## Matching a target band gap within crystals that contain tantalum

I look for a band gap of 2.646 eV, within 0.100 eV, among 13 crystals that contain tantalum. Each candidate is calculated separately with revTPSS in VASP. Structural relaxation was done separately, with PBE.

Known mean atomic mass for all candidates:

```
candidate,structure,mean atomic mass (u)
TaAlO4,P2/c,45.32
YTaO4,C2/c,55.64
Ta3Mn3Sn2,P-6m2,118.14
Ta2O5,I4/mmm,63.13
HfTaWC3,C2/c,96.55
ZrTa3Si4,Pm,93.30
LiTaO3,R-3c,47.18
Ta2CN,P4/nmm,96.98
Ta2O5,Pmm2,63.13
Ba2TaBiO6,Fm-3m,76.06
Sc3TaO7,C222_1,38.89
TaSi2,P6_222,79.04
TaNi3,I4/mmm,89.26
```

Previous results for crystals that contain tantalum link mean atomic mass and band gap. Those with a higher mean atomic mass mostly have a smaller band gap, and I choose on that basis. The first calculation, for Ta3Mn3Sn2, gives 0.000 eV. Below target. The next choice is Ba2TaBiO6, with a lower mean atomic mass of 76.06 u, giving 2.627 eV. That matches 2.646 eV, so the search ends here.